# Finding the biaxial strain in its plane at which CoCl2 (single layer) has a given mean nearest-neighbour distance

We want the mean nearest-neighbour distance of CoCl2 (single layer) to be 2.447 Å, within 0.002 Å. The question is which biaxial strain in its plane gives this. Calculations with PBE in SIESTA 5.4.2 answer it. The runs can be done at 0, +1.2, +2.4 and +3.6 %. No other settings are possible.

The first run is at +1.2 %. It gives 2.451 Å. The value so far is too high. We know that stretching a crystal usually moves its atoms apart. So the next setting is 0 %, on the side this points to. It gives 2.440 Å. The answer is that no available setting works. The target 2.447 Å lies between the results of the neighbours 0 % and +1.2 %, and both are outside the tolerance. The closest is +1.2 %, giving 2.451 Å. A straight line through the two results reaches the target near +0.8 %.